**Searching crystals of space group P-1 for a chosen minimum direct gap**

We have 9 crystals of space group P-1. We want one with a minimum direct gap of 0.8 eV, give or take 0.1 eV. Each candidate is calculated separately with PBEsol in VASP 6.6.1. Earlier calculations give the mean nearest-neighbour distance of each candidate. The table below lists these values.

\begin{tabular}{lr}
\hline
candidate & mean nearest-neighbour distance (Å) \\
\hline
NaSb3H2O9 & 1.657 \\
Si2GeSnO8 & 1.810 \\
La3SiI5 & 2.984 \\
Zr7P4O8 & 2.193 \\
La3GeI5 & 3.014 \\
LaBN2 & 1.706 \\
TiGeSn2O8 & 1.939 \\
BaCdAs2O7 & 1.840 \\
La3CI5 & 2.771 \\
\hline
\end{tabular}

Earlier results for crystals of space group P-1 show a trend. Those with a larger mean nearest-neighbour distance mostly have a smaller minimum direct gap. We use this to guide our choice.

The search starts at Si2GeSnO8. There the minimum direct gap is 2.5 eV. The target is lower than this. We move to a crystal with a larger mean nearest-neighbour distance. That is La3CI5, at 2.771 Å. The result is 0.3 eV. This falls short of the target. Next we look for a smaller mean nearest-neighbour distance. We take TiGeSn2O8, whose mean nearest-neighbour distance is 1.939 Å. It yields 2.1 eV. The result is above what we want. We turn to Zr7P4O8, which has a larger mean nearest-neighbour distance of 2.193 Å. Its calculation gives 0.8 eV. This is the crystal we were looking for. The search stops here.